### Maximum atomic spin moment across crystals of space group Pm-3m that contain nitrogen

There are 13 crystals of space group Pm-3m that contain nitrogen to choose from. We want one whose maximum atomic spin moment is 6.94 μB, to within 0.10 μB. The maximum atomic spin moment is calculated for each candidate in turn, with VASP at the r2SCAN level.

For each candidate, the mean nearest-neighbour distance is known from earlier calculations. The table lists these values.

| candidate | mean nearest-neighbour distance (Å) |
|---|---|
| Fe3RhN | 2.08 |
| Zr3VN4 | 2.26 |
| Gd3InN | 2.64 |
| Fe3NiN | 2.04 |
| Fe3PdN | 2.09 |
| Co4N | 2.01 |
| Hf3CrN4 | 2.23 |
| Mn3PdN | 2.17 |
| HfCr3N4 | 2.15 |
| TiCr3N4 | 2.10 |
| CdCo3N | 2.07 |
| Ti3CrN4 | 2.11 |
| Ni4N | 2.00 |

Earlier results for crystals of space group Pm-3m that contain nitrogen show a trend. Those with a larger mean nearest-neighbour distance mostly have a larger maximum atomic spin moment. We use this to guide the choice.

The first candidate is Ti3CrN4. Its maximum atomic spin moment comes out as 2.66 μB. Below target. The next choice is Gd3InN, with a larger mean nearest-neighbour distance of 2.64 Å. Its result is 6.93 μB. This crystal meets the target of 6.94 μB within the tolerance. We stop here, after two runs.